Finding the right strain along [0001] under uniaxial stress for a target mean nearest-neighbour distance in MgO (P6_3/mmc)

My question here is simple: what strain along [0001] under uniaxial stress brings the mean nearest-neighbour distance of MgO (P6_3/mmc) to 1.994 Å, give or take 0.001 Å? To find out, I ran LDA calculations in GPAW 26.7.0. Only the following settings could be computed: 0, +0.75, +1.5 and +2.25 %.

I started at +1.5 % and got 1.988 Å. That is too low, and one run does not tell me which way to go, so I tried +2.25 % next. It gives 1.984 Å. Wrong direction. On the other side, at 0 %, the result is 1.994 Å. This is within the tolerance, so the search is over.